# Finding the biaxial strain in the (001) plane that gives Au (fcc) a chosen c-axis product of resistivity and mean free path

Runs with PBEsol in the unnamed code are used to find the biaxial strain in the (001) plane that brings the c-axis product of resistivity and mean free path of Au (fcc) to 8.220 ×10⁻¹⁶ Ω m², within 0.010 ×10⁻¹⁶ Ω m². Calculations are available only at -2, -1, +1 and +2 %.

The search starts at +1 %, which gives 8.442 ×10⁻¹⁶ Ω m². This is too high, and one run does not show which way to go, so a second run follows at −1 %. It gives 8.246 ×10⁻¹⁶ Ω m². The last step went the right way but not far enough, so the next run is at −2 %. It gives 8.187 ×10⁻¹⁶ Ω m². The search ends without a match. Settings −2 % and −1 % are neighbours whose results enclose 8.220 ×10⁻¹⁶ Ω m², yet both miss the tolerance. The best available is −1 % (8.246 ×10⁻¹⁶ Ω m²), and interpolating between the two gives about −1.4 %.